**Search over pressure for the wanted volume per atom of NiPdSiGe (Pmm2)**

This part of the work searches over pressure for NiPdSiGe (Pmm2) until its volume per atom matches 13.58 Å³ to within 0.02 Å³, using PBE calculations in Quantum ESPRESSO 7.5. The available settings are 0, 1.5, 3 and 4.5 GPa, and nothing in between can be run.

First up is the run at 0 GPa, which gives 14.00 Å³. Our current value is too high, and pressure lowers the volume per atom. That tells us which side to search, so the next setting was 3 GPa, giving 13.71 Å³. Drawing a straight line through the last two results puts the target near 4.3 GPa. We ran the closest available setting, 4.5 GPa, and got 13.57 Å³. This is close enough to the target of 13.58 Å³, and we stop after three runs.